Selecting from crystals of space group P-43m by lattice parameter a

The question here is which of 11 crystals of space group P-43m has a lattice parameter a of 4.435 Å, within 0.050 Å. The lattice parameter a is calculated for one candidate at a time with revPBE in SIESTA. The mean atomic mass of every candidate is already known and is listed in the table below.

```
candidate  mean atomic mass (u)
AlBi3N4                    88.7
GaAl3N4                    25.8
Hf3SiO8                    57.6
Al3GaSb4                   79.7
Sc3GaN4                    32.6
Si3Ge4Sn                   61.7
CuAg3Cl4                   66.1
SiGe4Sn3                   84.3
ZrHf3O8                    62.9
Y3AlN4                     43.7
GaIn3N4                    58.8
```

Since, among crystals of space group P-43m, the lattice parameter a has mostly been larger where the mean atomic mass is higher, the workflow takes this into account when choosing the next candidate.

1. The first calculation, for Hf3SiO8, yields 5.055 Å.
2. This is too high, so the next candidate should have a lower mean atomic mass. The choice is Y3AlN4, whose mean atomic mass is 43.7 u, and it gives 5.087 Å.
3. The result for Y3AlN4 moved away from the target, against the rule of thumb, which shows that mean atomic mass is not all that matters. The search continues. With the last result too high, GaAl3N4 is chosen next for its lower mean atomic mass of 25.8 u. Its calculation gives 4.456 Å.

The result matches the target of 4.435 Å within the tolerance, so the search stops with this crystal.